Runs with PBE in GPAW 26.7.0 are used to pin down the pressure at which the change in volume per atom of Ge (diamond) equals −6.434 %, to within 0.300 %. Only 1.5, 3, 4.5 and 6 GPa are on offer as run settings.

A first calculation at 3 GPa comes out at −4.386 %.

That is too high, and one run does not show which way to go, so a second run is made at 6 GPa. It gives −7.887 %.

By a linear estimate the target sits at about 4.8 GPa, so the next run is at the nearest available setting, 4.5 GPa. Result: −6.231 %.

That is near enough to −6.434 %. Search finished after three runs.